Target: a static permittivity of 19.22, within 1.00, among 11 crystals that contain nitrogen. Candidates are computed in turn with PBEsol in VASP.

Each candidate's minimum direct gap, taken from earlier calculations:

```
candidate  structure  minimum direct gap (eV)
SrCa2N2        P-3m1                     1.76
ZrBN2Cl        I-4m2                     2.82
ScInN2          Pmm2                     1.38
Sc2AlInN4      P-4m2                     1.77
ZrSiN2O           Cc                     3.36
ScGaIn2N4      P-42m                     1.34
Ti2N2O            Cc                     1.40
Al2GaInN4        I-4                     2.05
MgSiN2          R-3m                     5.14
AlGaB2N4        Amm2                     3.11
Li4NCl          R-3m                     1.92
```

Among crystals that contain nitrogen, those whose minimum direct gap is larger have mostly shown a lower static permittivity in earlier results. The search uses this as a guide.

The search starts with MgSiN2, which gives 15.32. Since the result falls short of the target, the next candidate is chosen with a smaller minimum direct gap. This is ZrSiN2O, with a minimum direct gap of 3.36 eV, and its calculation yields 9.16. ZrSiN2O breaks the rule of thumb and moves away from the target. Since minimum direct gap is not all that counts, the search goes on. To go up, the next choice is ZrBN2Cl, whose minimum direct gap of 2.82 eV is smaller. It gives 18.64. This is the crystal that was wanted, and the search ends.